## Locating the pressure that sets the mean nearest-neighbour distance of Cu2NF (P-4m2)

Calculations with r2SCAN in GPAW were used to find the pressure at which Cu2NF (P-4m2) has a mean nearest-neighbour distance of 1.8979 Å, within 0.0020 Å. The accessible settings are restricted to 0, 5, 10 and 15 GPa.

The starting point was 0 GPa, which gave 1.9380 Å. So far the result is too high. It is known that pressure usually brings the atoms closer together. The search therefore moves to 10 GPa. There the value is 1.9053 Å. The direction was right, but the step too small. We therefore continued to 15 GPa and obtained 1.8929 Å. No available setting meets the tolerance. The results for 10 GPa and 15 GPa, two adjacent settings, lie on either side of 1.8979 Å. The better of these is 15 GPa, giving 1.8929 Å. Interpolating linearly between them, the target would be reached at about 13.0 GPa.